For LaYGa2O6 (P4/mmm), the mean nearest-neighbour distance should reach 2.022 Å, within 0.002 Å. The pressure needed is found with LDA in CP2K. The choice is limited to 0, 3, 6 and 12 GPa, since runs are possible only there.

A first run at 0 GPa yields 2.058 Å. So far the result is too high, and pressure usually brings the atoms closer together. The search therefore continues with 6 GPa, giving 2.039 Å. The last two runs, joined by a straight line, point to about 11.4 GPa. At 12 GPa, the nearest available setting, the value is 2.023 Å. This meets the target of 2.022 Å within the tolerance after three runs.